Which of these 13 crystals of space group F-43m that contain nickel has a maximum zone-centre phonon frequency without LO shift of 217.98 cm⁻¹, within 20.00 cm⁻¹? I calculate the maximum zone-centre phonon frequency without LO shift one candidate at a time, with MACE-MPA-0 in MACE. Known mean nearest-neighbour distances of the candidates, from earlier calculations:

| candidate | mean nearest-neighbour distance (Å) |
|---|---|
| TiNi4PbO8 | 1.978 |
| BeCoNiGe | 2.387 |
| FeNi4CuS8 | 2.207 |
| MnNiAuGe | 2.691 |
| FeCoNi2 | 2.451 |
| TiNiWMo | 2.669 |
| AlNi2Au | 2.580 |
| K2ZrNiO4 | 2.353 |
| TiNbNi4 | 2.529 |
| CsNaNiF6 | 2.087 |
| NiAg2Sn | 2.810 |
| NiCu2Sn | 2.619 |
| NiAu2Sn | 2.824 |

Previous results for crystals of space group F-43m that contain nickel link mean nearest-neighbour distance and maximum zone-centre phonon frequency without LO shift. Those with a larger mean nearest-neighbour distance mostly have a lower maximum zone-centre phonon frequency without LO shift, and I choose on that basis.

I begin with K2ZrNiO4 and get a maximum zone-centre phonon frequency without LO shift of 909.21 cm⁻¹.

The result is above the target, so the next pick has a larger mean nearest-neighbour distance. That is NiAg2Sn, with 2.810 Å, and it gives 149.42 cm⁻¹.

That is below the target. Next is MnNiAuGe, with a smaller mean nearest-neighbour distance of 2.691 Å. Result: 173.15 cm⁻¹.

The last two results, joined by a straight line, point to a mean nearest-neighbour distance of about 2.466 Å. I pick FeCoNi2, at 2.451 Å, and get 229.93 cm⁻¹.

That matches 217.98 cm⁻¹, so the search ends here.